Which of 8 crystals that contain caesium has a minimum direct gap of 6.97 eV, within 0.20 eV? We calculate the minimum direct gap for one candidate at a time with PBE0 in PySCF 2.15.1. PBEsol was used for the relaxation that preceded these calculations. We already have the mean atomic mass for all candidates. The table lists it.

| candidate | structure | mean atomic mass (u) |
|---|---|---|
| Cs3Sb | Fm-3m | 130.1 |
| CsF | rock salt | 76.0 |
| CsGeI3 | cubic perovskite | 117.2 |
| CsSnI2Cl | Pmmm | 108.2 |
| CsPbI3 | cubic perovskite | 144.2 |
| CsBr | CsCl type | 106.4 |
| CsCl | rock salt | 84.2 |
| CsSnI3 | cubic perovskite | 126.5 |

Earlier results for crystals that contain caesium link the two properties: a higher mean atomic mass usually means a smaller minimum direct gap. We use this to choose.

CsBr is tried first. Its minimum direct gap is 6.59 eV.

This lies below the target. We move to a lower mean atomic mass and pick CsCl (84.2 u). It gives 7.09 eV.

This crystal fits. No further candidate is needed.